We search 13 crystals of space group P-6m2 for a volume per atom of 13.49 Å³, within 0.20 Å³, calculating one candidate at a time with EAM in LAMMPS. The mean atomic mass is already known for every candidate and is listed below:

| candidate | mean atomic mass (u) |
|---|---|
| Fe9Ni | 56.1 |
| Co2AgAu | 105.7 |
| FeCo2Pt | 92.2 |
| FeCo2 | 57.9 |
| FeNi9 | 58.4 |
| FeCo2Pd | 70.0 |
| Cu3Au | 96.9 |
| TaAlW | 130.6 |
| Co3Pd | 70.8 |
| Fe2Pd | 72.7 |
| AgAu2Pd | 152.1 |
| TaCo6W | 89.8 |
| FeCo2Ni | 58.1 |

Since earlier results for crystals of space group P-6m2 show that a higher mean atomic mass mostly comes with a larger volume per atom, we choose the next candidate with this in mind. FeNi9 is calculated first, and its volume per atom is 11.05 Å³. The value is too low. A higher mean atomic mass should help, so we take Cu3Au, whose mean atomic mass is 96.9 u, and obtain 13.52 Å³. We have therefore found the crystal in question and can stop here.